The aim was to find which of 9 crystals of two elements had a net spin moment per atom of 1.031 μB, within 0.070 μB. The net spin moment per atom was calculated for one candidate at a time with LDA in Elk 10.4.9. Before these calculations, the structures had been relaxed with PBE. The table below lists the density of states near the Fermi level of each candidate, taken from earlier calculations.

| candidate | DOS within 0.2 eV of the Fermi level (states/eV per atom) |
|---|---|
| AlFe3 (Fm-3m) | 0.93 |
| GdZn (CsCl type) | 1.23 |
| FePt3 (Cu3Au type) | 1.22 |
| MnCd (CsCl type) | 0.99 |
| TiCo (CsCl type) | 1.30 |
| Mn3Al (Fm-3m) | 1.56 |
| Co2Rh (CdI2 type) | 2.40 |
| FeIr3 (Cu3Au type) | 1.51 |
| FeRh (CsCl type) | 1.09 |

For crystals of two elements, a higher density of states near the Fermi level had mostly gone with a smaller net spin moment per atom in earlier results, and this was used to decide which candidate to try. The first candidate was FeRh, with a net spin moment per atom of 2.093 μB. This was too high, so a crystal with a higher density of states near the Fermi level came next: FeIr3, whose density of states near the Fermi level was 1.51 states/eV per atom. It gave 0.354 μB. Drawing a straight line through the last two results gave a density of states near the Fermi level of about 1.35 states/eV per atom. TiCo, at 1.30 states/eV per atom, was closest among those left and gave 0.251 μB. With TiCo, the result moved away from the target despite its density of states near the Fermi level. The rule of thumb did not hold here, and the search went on. Being too low, the result pointed to a lower density of states near the Fermi level. FePt3 (1.22 states/eV per atom) was calculated next and gave 1.016 μB. This one fell within the tolerance and was taken as the result of the search for 1.031 μB.